# Finding the biaxial strain in the (0001) plane that gives SiPbC2 (P3m1) the wanted volume per atom

We look for the biaxial strain in the (0001) plane that brings the volume per atom of SiPbC2 (P3m1) to 13.8 Å³, with a tolerance of 0.1 Å³. The calculations use PBE as implemented in GPAW. The choice is restricted to the settings -3, -2, -1 and 0 %, since runs are possible at these values only.

A first calculation at 0 % yields 14.3 Å³.

So far the value is too high. Since stretching a crystal usually gives it more volume, the next run moves to the side that this points to, with -1 %, and gives 14.1 Å³.

The last step went the right way but not far enough, so we continue to -2 %. It gives 13.8 Å³.

Since this lies within the tolerance, no further runs are needed.